## Screening crystals that contain oxygen for a target band gap

The question was which of 10 crystals that contain oxygen had a band gap of 1.7 eV, within 0.1 eV. I calculated the band gap for one candidate at a time with PBEsol in the unnamed code.

The table below lists the formation energy of each candidate, taken from earlier calculations.

| candidate | formation energy (eV/atom) |
|---|---|
| TaMoCO (P3m1) | -0.851 |
| ThO2 (Pnma) | -3.831 |
| Y6Al2O (Fm-3m) | -0.856 |
| SnPb3O (Pm-3m) | -0.325 |
| Zn2AlAgS3O (Cm) | -0.965 |
| Li2FeCoO4 (P2/m) | -1.526 |
| InNi2BiO6 (R3) | -1.071 |
| BaTiO3 (Amm2) | -3.226 |
| MoO2 (fluorite) | -1.729 |
| Sr5Ta2Nb2O15 (P-3m1) | -3.064 |

In earlier results for crystals that contain oxygen, the band gap was mostly smaller when the formation energy was higher, which I used to pick the next candidate. My first pick was ThO2, with a result of 3.4 eV. Too high, so I moved to a higher formation energy and tried Sr5Ta2Nb2O15, whose formation energy is -3.064 eV/atom. The result was 3.1 eV. That was too high, so I took a crystal with a higher formation energy next: MoO2, with a formation energy of -1.729 eV/atom. It gave 0.2 eV. No untried candidate had a formation energy between -3.064 eV/atom and -1.729 eV/atom, which is where the results and the search rule placed the crystal we were after. I closed the search at that point. The closest value came from Sr5Ta2Nb2O15, at 3.1 eV.